Using PBE in CP2K, we look for the thickness of a film with (11-20) faces at which the work function of WC (WC type) equals 4.693 eV to within 0.007 eV. Keep in mind that calculations are available only at 4.4, 5.8, 7.3 and 8.8 Å, so the answer has to be one of these settings.

We start at 8.8 Å and obtain 4.715 eV. Result of the first run, at an extreme setting: too high. Settings on one side are therefore excluded, and 7.3 Å is run next. It gives 4.714 eV.

Continuing in the same direction to 5.8 Å, we find 4.692 eV. This meets the target of 4.693 eV within the tolerance, so no further runs are needed.